# HfTaNi6 (P-6m2): the biaxial strain in the (11-20) plane required for a given volume per atom

The biaxial strain in the (11-20) plane at which the volume per atom of HfTaNi6 (P-6m2) reaches 12.923 Å³, within 0.020 Å³, was determined by calculations with MACE-MPA-0 in MACE. Runs can only be carried out at the following settings: -1, 0, +1 and +2 %.

First, a run at 0 % was made, giving 12.618 Å³. Because the result so far was too low and stretching a crystal usually gives it more volume, +2 % was chosen next. It gave 12.929 Å³. The target of 12.923 Å³ is met within the tolerance, so no further runs were needed. Exactly 12.923 Å³ would be obtained at about +1.96 %, as estimated by interpolation between the runs.